## Search among crystals of two elements for a specified density

Among 14 crystals of two elements, one is sought whose density equals 9.257 g/cm³ to within 0.200 g/cm³. Calculations with PBEsol+D3 in VASP are made for a single candidate at a time.

The table below lists the known mean atomic mass of each candidate.

| candidate | structure | mean atomic mass (u) |
|---|---|---|
| GaP | wurtzite | 50.3 |
| Cu2O | Pn-3m | 47.7 |
| ZnSe | zinc blende | 72.2 |
| TiC | WC type | 29.9 |
| NiO | rock salt | 37.3 |
| MoSe2 | P6_3/mmc | 84.6 |
| MnPt | P4/mmm | 125.0 |
| VS2 | CdI2 type | 38.4 |
| SiC | P6_3mc | 20.0 |
| ZnS | P6_3mc | 48.7 |
| BaS | rock salt | 84.7 |
| YCu | CsCl type | 76.2 |
| CdS | wurtzite | 72.2 |
| TaSe2 | CdI2 type | 113.0 |

Among crystals of two elements, a higher mean atomic mass has mostly gone with a higher density in earlier results. This trend is used to choose which candidate to try.

The search starts with TiC, which gives 4.789 g/cm³.

With the value below the target, a candidate with a higher mean atomic mass is needed, and ZnSe (72.2 u) gives 5.515 g/cm³.

This is too low, so a crystal with a higher mean atomic mass comes next: TaSe2, whose mean atomic mass is 113.0 u. It gives 9.245 g/cm³.

This meets the target of 9.257 g/cm³ to within tolerance, and the search among the crystals ends.